The task is to find the share of Si replaced by Pb at which HfNiSi (half-Heusler) has a mean nearest-neighbour distance of 2.60 Å, within 0.02 Å. I use PBEsol in VASP 6.6.1 for the calculations. Runs are available at 0, 25, 50, 75 and 100 % and at no other setting.

At 50 %, the first result is 2.54 Å. This is too low, and one run does not tell me which way to go. So I make a second run at 25 %, which gives 2.49 Å. By a straight line through the two most recent points, the target lies at about 80 %. At 75 %, the closest setting I can use, I get 2.57 Å. Drawing a straight line through the last two results, I expect the target near 94 %. I run the closest available setting, 100 %, and get 2.65 Å. Neither 75 % nor 100 % gives a result within the tolerance, although they are neighbours and 2.60 Å lies between their results. There is no setting in between to try. The closest is 75 %, at 2.57 Å, and a straight line between the two results suggests about 84 %.